Calculations with LDA in VASP were used to establish at which strain along [100] under uniaxial stress the volume per atom of NiPd4Pt3Si8 (Pm) comes to 14.082 Å³, with a tolerance of 0.010 Å³. Only the settings -3, -1.5, 0, +1.5 and +3 % can be used for the runs.

Starting at 0 % gave 14.173 Å³.

Because stretching a crystal usually gives it more volume, a result that is too high indicates on which side the next setting lies. -1.5 % was therefore run, giving 14.107 Å³.

Since the target was approached but not reached, the setting was taken further to -3 %, where 14.046 Å³ was obtained.

It was found that 14.082 Å³ falls between the results for -3 % and -1.5 %, which are neighbouring settings, while neither result is within the tolerance. The search was therefore ended without a match. -1.5 % is the closest, at 14.107 Å³. A linear estimate places the target at about -2.1 %.

The runs are summarised below in chronological order.

| strain (%) | volume per atom (Å³) |
|---|---|
| 0 | 14.173 |
| -1.5 | 14.107 |
| -3 | 14.046 |